I go through 10 crystals that contain nitrogen one by one, calculating the effective hole mass with PBEsol in the unnamed code, until one is within 0.080 mₑ of 0.409 mₑ.

Earlier calculations give the following minimum direct gap for the candidates:

```
candidate   structure  minimum direct gap (eV)
Mg2TaN3          C2/m                     1.47
SrTaNO2        I4/mcm                     0.82
HfSi4GeN8          Pm                     2.89
YMgGaSnN4          Pm                     0.89
ScIn3N4          P3m1                     0.57
Al3In2N5         Immm                     2.11
TiSi2Ge3N8         Pm                     2.31
Y3AlN4             Pm                     1.73
YSc4BN6          P3m1                     1.74
Mg2ZnC3N6        C2/m                     3.15
```

I go by a trend from earlier results for crystals that contain nitrogen: the ones with a larger minimum direct gap mostly also have a larger effective hole mass. First candidate: YSc4BN6. Its effective hole mass comes out as 2.764 mₑ. Too high, so next a crystal with a smaller minimum direct gap: ScIn3N4, at 0.57 eV. It gives 0.312 mₑ. Drawing a straight line through the last two points, I expect the target near a minimum direct gap of 0.62 eV. I take SrTaNO2 (0.82 eV) and get 0.375 mₑ. This is the crystal sought. Search finished after three runs.